The aim was to identify which of 11 films that contain niobium had a density of states near the Fermi level of 0.561 states/eV per atom within 0.020 states/eV per atom. Candidates were calculated one after the other with PBE in GPAW.

The mean nearest-neighbour distance of each candidate, known from earlier calculations, is listed below.

| candidate | crystal structure | film | mean nearest-neighbour distance (Å) |
|---|---|---|---|
| Nb3Al4W3Si8(010) | – | 12 Å, Al at the surface | 2.6386 |
| NbW(001) | P2_1/m | 10.6 Å | 2.6893 |
| TaNb2C3(001) | Immm | 14.3 Å | 2.1878 |
| HfTaNbC3(110) | I4mm | 4.5 Å | 2.1838 |
| TaNbAl6(010) | C2/m | 3.9 Å | 2.6575 |
| TaNb2Si6(0001) | – | 13 Å, Ta at the surface | 2.5988 |
| ZrNbC2(001) | – | 9 Å, Nb at the surface | 2.1775 |
| HfNbC2(11-20) | R-3m | 6.4 Å | 2.1145 |
| ScNbRu2(110) | – | 9 Å, Nb at the surface | 2.6532 |
| NbN(10-10) | NiAs type | 7.7 Å | 2.1517 |
| TiNbAlC(11-20) | P-6m2 | 6.2 Å | 2.2325 |

Among films that contain niobium, a larger mean nearest-neighbour distance had mostly gone with a higher density of states near the Fermi level in earlier results, and this was used to select the next candidate. The first candidate was Nb3Al4W3Si8(010), with a calculated density of states near the Fermi level of 0.539 states/eV per atom. To raise the result, we selected TaNbAl6(010), whose mean nearest-neighbour distance of 2.6575 Å was larger, and obtained 0.905 states/eV per atom. To lower the result, we selected ScNbRu2(110), whose mean nearest-neighbour distance of 2.6532 Å was smaller, and obtained 0.779 states/eV per atom. The search terminated after three runs without identifying the wanted crystal. Its mean nearest-neighbour distance was constrained by the results and the guiding rule to lie between 2.6386 Å and 2.6532 Å, yet the untried candidates all lay outside this range. The result closest to it was 0.539 states/eV per atom, obtained for Nb3Al4W3Si8(010).